This brief looks among 14 crystals that contain germanium for one with a maximum zone-centre phonon frequency without LO shift of 253 cm⁻¹, with a tolerance of 20 cm⁻¹. Runs use SevenNet-0 in SevenNet 0.13.0, one candidate at a time.

The table shows the mean atomic mass, which is known for all candidates.

| candidate | structure | mean atomic mass (u) |
|---|---|---|
| Ag2HgGeSe2S2 | Fmm2 | 88.88 |
| SrGeTeSe6 | P312 | 84.63 |
| Pt8Si7Ge | Pm | 114.37 |
| ScVGe4 | F222 | 64.40 |
| Si9Ge | R3m | 32.54 |
| Ge3As4 | P6_3 | 73.94 |
| Ti5Pt5Si2Ge3 | R3m | 99.25 |
| HfNb2GeO8 | Cm | 47.08 |
| Co3W3Si2Ge | P-62m | 95.24 |
| Ge3As4 | Fd-3m | 73.94 |
| MgZrCdGeO6 | R3 | 39.66 |
| SiGeSn2O8 | Cmm2 | 38.84 |
| PdPt7Si7Ge | Pm | 108.83 |
| Mn6GeSnC2 | P4/mmm | 54.50 |

Within crystals that contain germanium, earlier results link a higher mean atomic mass to a lower maximum zone-centre phonon frequency without LO shift in most cases. I let this steer the search.

The first candidate is ScVGe4, and its maximum zone-centre phonon frequency without LO shift comes out as 275 cm⁻¹. Too high. I pick Ge3As4 (P6_3), with a higher mean atomic mass of 73.94 u, and get 250 cm⁻¹. The result is close enough to 253 cm⁻¹. I take this crystal as the answer.